The biaxial strain in the (110) plane required for the maximum zone-centre phonon frequency without LO shift of SiO2 (I-42d) to reach 1143.7 cm⁻¹, within a tolerance of 1.0 cm⁻¹, is located by a series of r2SCAN runs in the unnamed plane-wave code. Calculations were restricted to 0, +1.5, +3 and +4.5 %.

A value of 1130.5 cm⁻¹ results from the initial calculation at 0 %. The value from the first run at an extreme setting was found to be too low, which left settings on one side only. +3 % was taken next and gave 1143.5 cm⁻¹. With this value, the target of 1143.7 cm⁻¹ is reached within the tolerance after two runs, and the search was stopped.